Which of 15 crystals that contain boron has a mean nearest-neighbour distance of 2.2139 Å, within 0.0300 Å? We calculate the mean nearest-neighbour distance for one candidate at a time. Each run uses LDA in CP2K. The following table gives the known mean atomic mass of every candidate.

```
candidate          mean atomic mass (u)
Sc2Al3BN6 (P3m1)                     22
Cr3AlB4 (Pmmm)                       28
Ga2B3SbAs6 (P3m1)                    62
B2AsN (Pm)                           28
AlBN2 (Pca2_1)                       16
GaBS2 (P-6m2)                        36
GaIn4BAs3P3 (Cm)                     71
HgSiB2C (Pmn2_1)                     52
AlInB2N4 (P3m1)                      27
FeB (Pnma)                           33
In5BP6 (Cm)                          64
MoB (I4_1/amd)                       53
AlB2 (P6/mmm)                        16
In4B2As3P3 (Cm)                      67
Ti5NiSiPbB (Pm)                      60
```

Earlier data on crystals that contain boron help here. In these, the mean nearest-neighbour distance is mostly larger where the mean atomic mass is higher. This tells us which candidate to try.

1. The first calculation is for GaBS2. It gives 2.0581 Å.
2. This is too low. So we pick a crystal with a higher mean atomic mass: HgSiB2C, with 52 u. It gives 1.8727 Å.
3. HgSiB2C did not behave as the rule of thumb predicts. Its result moved away from the target. The mean atomic mass is only a rough guide. We go on. We are below the target. Next is GaIn4BAs3P3, with a higher mean atomic mass of 71 u. Its result is 2.3096 Å.
4. A straight line through the last two results puts the target at a mean atomic mass of about 67 u. Of the remaining candidates, In4B2As3P3 comes nearest, with 67 u. It gives 2.1936 Å.

This crystal meets the tolerance. The search ends after four runs.